We seek, among 12 films that contain potassium, a crystal whose ionisation energy is 2.82 eV, to within 0.10 eV. Candidates are calculated one after another with r2SCAN in VASP. Before these calculations, the structures were relaxed with PBEsol. The following table gives the band gap of the candidates. The values come from earlier calculations.

```
candidate        crystal structure                    film  band gap (eV)
KMg3In2Bi3(100)                  –  7 Å, In at the surface            0.3
KLaTiO4(100)                P4/nmm                   9.5 Å            2.9
K3S2Cl3O7(010)                   –   8 Å, S at the surface            3.8
KHS(110)                    P2_1/m                   9.5 Å            3.9
KGdS2(11-20)                  R-3m                   4.0 Å            3.2
K2Na3Cl5(001)                    –  14 Å, K at the surface            5.5
Cs2RbKS6(010)                   Cm                  15.3 Å            1.7
K3AuGe4(100)                  Pmmn                   6.6 Å            1.1
CsKS(110)             half-Heusler                   5.5 Å            2.2
K2Sn2AsP(10-10)                  –   7 Å, P at the surface            0.5
KF(001)                  rock salt                   5.3 Å            5.9
K4HgP2(11-20)                 R-3m                  11.2 Å            0.9
```

Earlier work on films that contain potassium shows a common tendency. Those with the larger band gap mostly also have the higher ionisation energy. The next candidate is chosen with this in mind.

We begin with KF(001), which gives 6.31 eV.

Since the value is too high, the next candidate should have a smaller band gap. For K4HgP2(11-20) (0.9 eV), the result is 2.73 eV.

The result falls within the tolerance around the target. This crystal is therefore the one looked for, found after two runs.